The aim was to find which of 9 crystals of space group Fm-3m that contain oxygen had a band gap of 2.7 eV, within 0.1 eV. The band gap was calculated with LDA in GPAW 26.7.0 for one candidate at a time. Structural relaxation had been carried out separately, with PBEsol, prior to these calculations. For all candidates, the mean atomic mass was available beforehand. The values are listed below.

| candidate | mean atomic mass (u) |
|---|---|
| Ba2ZnWO6 | 62 |
| SrCaNb2O6 | 41 |
| Ba2ZrHfO6 | 64 |
| La2TiCoO6 | 48 |
| SrCaSn2O6 | 46 |
| BaSrHf2O6 | 68 |
| Ba2ZrSnO6 | 58 |
| Ba2TiSnO6 | 54 |
| Sr2CaWO6 | 50 |

Earlier work on crystals of space group Fm-3m that contain oxygen had shown a general tendency for a higher mean atomic mass to accompany a larger band gap, and the search followed this tendency.

SrCaNb2O6 was calculated first, and its band gap was found to be 0.0 eV.

The value lay below the target, so the search moved to a higher mean atomic mass. For Ba2ZrSnO6, with 58 u, the calculation gave 4.1 eV.

To lower the result, a candidate with a lower mean atomic mass was selected, namely Sr2CaWO6 (50 u). It gave 2.7 eV.

This crystal satisfied the requirement of 2.7 eV, and the search closed after three runs.